**Which of the crystals that contain terbium meets a target volume per atom**

Which of 11 crystals that contain terbium has a volume per atom of 24.06 Å³, within 0.30 Å³? The volume per atom is calculated with PBE in VASP, one candidate at a time.

For guidance, the mean atomic mass of each candidate is given here.

| candidate | structure | mean atomic mass (u) |
|---|---|---|
| SmTbFe | P2_1/c | 121.7 |
| Na16TbNi12 | I-43m | 42.5 |
| TbNi2Sn2 | P4/nmm | 102.7 |
| Tb3FeB7 | Cmcm | 55.3 |
| Tb3Co2Si3 | Cmcm | 84.9 |
| TbCoAs | P6_3/mmc | 97.6 |
| Tb2FeGe3 | Pnma | 98.6 |
| Tb2HoFeSn2 | Pnma | 129.3 |
| Tb3Fe2Cu2Pb4 | C2/m | 140.4 |
| PrTbZnNi2 | C2/m | 96.5 |
| Tb5Ni2Bi | I4/mcm | 140.1 |

Within crystals that contain terbium, earlier results indicate that the volume per atom is mostly larger where the mean atomic mass is higher. This guides which candidate comes next.

1. For TbNi2Sn2, the first candidate, the volume per atom comes out as 19.46 Å³.
2. Below the target. Next is Tb5Ni2Bi, whose mean atomic mass is higher at 140.1 u, giving 25.29 Å³.
3. A linear estimate gives a mean atomic mass of about 132.2 u for the target. Among those left, Tb2HoFeSn2 with 129.3 u is closest, and its value is 25.68 Å³.
4. The result for Tb2HoFeSn2 moved away from the target, against the rule of thumb, so the mean atomic mass is not all that counts. The search goes on. A lower mean atomic mass should lower the result, so SmTbFe (121.7 u) follows and gives 24.19 Å³.

This is the crystal the search was looking for.